I want to find the pressure at which the density of Pb3As4P2Cl4 (P3m1) reaches 6.23 g/cm³, within 0.05 g/cm³, using rev-vdW-DF2 calculations in VASP 6.6.1. Runs are possible at 0, 2, 4 and 6 GPa and at no other setting.

The first run, at 6 GPa, gives 6.38 g/cm³.

Result is too high. From physics, pressure raises the density. Next I ran 4 GPa, and it gave 6.13 g/cm³.

The search ends here. 6.23 g/cm³ lies between what 4 GPa and 6 GPa give, and there is nothing available between them. Both results are outside tolerance. Closest: 4 GPa, 6.13 g/cm³. Linear estimate for the target: about 4.8 GPa.